**Films that contain aluminium screened for ionisation energy**

I used HSE06 in VASP 6.6.1 to find which of 14 films that contain aluminium reaches an ionisation energy of 5.14 eV. The tolerance was 0.06 eV, and each run covered one candidate. I took structures that had already been relaxed with PBE.

Earlier calculations give the band gap of each candidate. Here they are:

```
candidate	crystal structure	film	band gap (eV)
Al2InSb2As(11-20)	P3m1	8.7 Å	1.5
AlIn2As3(11-20)	P3m1	8.5 Å	1.7
Al2CS(11-20)	R3m	10.4 Å	1.7
Al2Ga2InAs5(010)	Cm	4.1 Å	2.4
AlGa2N3(11-20)	P3m1	8.0 Å	2.8
ScAlGaN3(010)	Imm2	4.4 Å	2.9
Al5As2P3(100)	–	8 Å, As at the surface	2.0
Al2GaSb3(11-20)	P3m1	8.8 Å	1.4
AlN(10-10)	wurtzite	8.1 Å	3.7
AlB2AsP2(11-20)	P3m1	7.0 Å	1.5
GaAlSb2(11-20)	R3m	6.6 Å	0.6
Al4InSb5(100)	Imm2	8.9 Å	1.4
AlGa2As2N(010)	Imm2	3.8 Å	1.5
AlGaCu2O4(11-20)	P-3m1	7.4 Å	2.3
```

Among films that contain aluminium, a larger band gap mostly goes with a higher ionisation energy. That is what earlier results show. It guided my choice here.

The search began with Al4InSb5(100). That gives 5.25 eV. Too high, so I picked GaAlSb2(11-20), whose band gap is smaller at 0.6 eV. Its result is 5.15 eV. That settles it, after two runs in total.